Which of the films that contain gallium has the wanted electron affinity

Which of 9 films that contain gallium has an electron affinity of 3.18 eV, within 0.07 eV? We answer this by calculating the electron affinity with HISS in the unnamed code, one candidate after the other. Before these calculations, the structures had been relaxed with HSE06. For each candidate, the band gap is already available from earlier calculations. The values are as follows.

| candidate | crystal structure | film | band gap (eV) |
|---|---|---|---|
| RbGaSbH(11-20) | P3m1 | 8.7 Å | 2.2 |
| GaAg2BS4(100) | I-4 | 13.7 Å | 2.6 |
| Ga2In2Te5S(010) | Cm | 4.2 Å | 2.3 |
| Al2Ga3SbP4(11-20) | R3m | 5.9 Å | 0.9 |
| GaBiO3(001) | Pcca | 5.0 Å | 4.3 |
| Ga2O3(100) | Pbcn | 7.4 Å | 5.1 |
| SrAlGaSe4(100) | P4/nbm | 11.5 Å | 3.5 |
| Ga2GeTe(110) | I-42d | 4.2 Å | 1.9 |
| Zn2GaNO2(100) | Cmc2_1 | 14.4 Å | 3.6 |

For films that contain gallium, earlier results suggest that the electron affinity is mostly smaller when the band gap is larger. The choice of candidates follows this trend. For the first candidate, Al2Ga3SbP4(11-20), the calculation gives 4.79 eV. The result is above the target. We move to a crystal with a larger band gap, SrAlGaSe4(100) at 3.5 eV, and obtain 3.51 eV. From a straight line through the last two points, the target should lie near a band gap of 4.2 eV. Among the remaining candidates, GaBiO3(001) (4.3 eV) is closest, and it yields 2.18 eV. Drawing a straight line through the last two results, we expect the target near a band gap of 3.7 eV. The closest remaining candidate is Zn2GaNO2(100) at 3.6 eV, which gives 3.15 eV. Its result is within the tolerance, so the search stops here with this crystal as the answer.